**Tuning the refractive index of HfS2 (CdI2 type) by strain along [1-100] under uniaxial stress**

For HfS2 (CdI2 type), the strain along [1-100] under uniaxial stress is sought that gives a refractive index of 2.987, with a tolerance of 0.004. All runs use PBE+D3(BJ) in the unnamed plane-wave code. The protocol allows calculations at -2, -1, 0, +1 and +2 % and at no intermediate or further settings.

Starting at 0 %, the calculation yields 3.007. With the result above the target and only one point available, a probe at +2 % follows and yields 2.972. On a linear estimate the target lies at about +1.1 %. Of the settings available, +1 % is nearest. It gives 2.988. The result agrees with the target of 2.987 to within the tolerance, so the search is complete after three runs.